Here 10 crystals of space group R3 are screened for a minimum direct gap of 3.6 eV, with a tolerance of 0.1 eV, by calculating one candidate after the other with r2SCAN in VASP. The crystal structures were relaxed beforehand with PBEsol. The mean atomic mass, known beforehand for all candidates, is given in the table below.

```
candidate  mean atomic mass (u)
ZnPbBi2O6                    79
LaAlGa2O6                    40
LuAl3O6                      35
Zn2GeSnO6                    42
NaLiNb2O6                    31
MgZnSn2O6                    42
HfZn2SiO6                    43
ScAl2SbO6                    32
Zn5CdO6                      45
Pt4SbAs7                    119
```

Among crystals of space group R3, earlier results indicate that a higher mean atomic mass usually goes with a smaller minimum direct gap. That trend is used to guide the search.

Zn5CdO6 was calculated first and gives a minimum direct gap of 0.9 eV.

Being too low, this calls for a candidate with a mean atomic mass that is lower. NaLiNb2O6, at 31 u, gives 3.6 eV.

That matches the target of 3.6 eV, and the search ends after two runs.